LDA calculations in the unnamed code are used to find, among 13 films with (110) faces, one with an ionisation energy of 7.0 eV. A result within 0.1 eV counts as a match. Candidates are calculated one by one. Earlier calculations give the band gap of each candidate. They are listed below.

```
candidate      crystal structure                     film  band gap (eV)
CaF2(110)               fluorite                    9.4 Å          5.881
Li2SiO3(110)              Cmc2_1                    4.6 Å          4.111
In4Se3(110)                 Pnnm                    9.3 Å          0.160
AlN(110)             zinc blende                   13.8 Å          2.708
SiGe(110)            zinc blende          3.9 Å, H-capped          2.078
AlAgTe2(110)               I-42d                    6.6 Å          0.598
K3Sb(110)                  Fm-3m                   14.5 Å          0.380
InSb(110)            zinc blende                    4.6 Å          1.000
MgV2O6(110)                 C2/m                   12.7 Å          2.529
In3Sb2As(110)                  –  14 Å, As at the surface          0.385
BN(110)              zinc blende                   15.3 Å          2.432
TiO2(110)                 rutile                    6.4 Å          2.406
GaSb(110)            zinc blende                   12.8 Å          0.365
```

Earlier results for films with (110) faces show that a larger band gap mostly goes with a higher ionisation energy. This guides the choice of candidates.

Starting with MgV2O6(110) gives 7.6 eV. Above the target. The search turns to SiGe(110), whose band gap is 2.078 eV, a smaller value. Its result is 5.1 eV. By a straight line through the last two results, the target lies at a band gap of about 2.421 eV. Among those not yet calculated, BN(110) is closest, with 2.432 eV. Its result is 6.9 eV. That is close enough to 7.0 eV. This crystal is the one looked for.